**Finding the share of Na replaced by Li that gives Na4AgBr2Cl3 (Immm) the desired density**

Calculations with PET-MAD-S 1.6 in UPET were used to determine at which share of Na replaced by Li the density of Na4AgBr2Cl3 (Immm) comes to 3.355 g/cm³, within 0.006 g/cm³. Runs are available at 0, 25, 50, 75 and 100 % and at no other settings, which means the setting in question can only be one of these.

The initial run is made at 50 % and gives 3.340 g/cm³. The result falls short of the target, and a second point is needed to tell which way to move. At 25 %, the value is 3.321 g/cm³. From a straight line through the last two runs, the target should be reached at about 70 %. The next run is therefore made at 75 %, the nearest setting available, and gives 3.356 g/cm³. The result is within the tolerance of the target, which concludes the search.

Each run mentioned above appears in the table that follows, listed in the sequence in which it was made.

```
share replaced (%),density (g/cm³)
50,3.340
25,3.321
75,3.356
```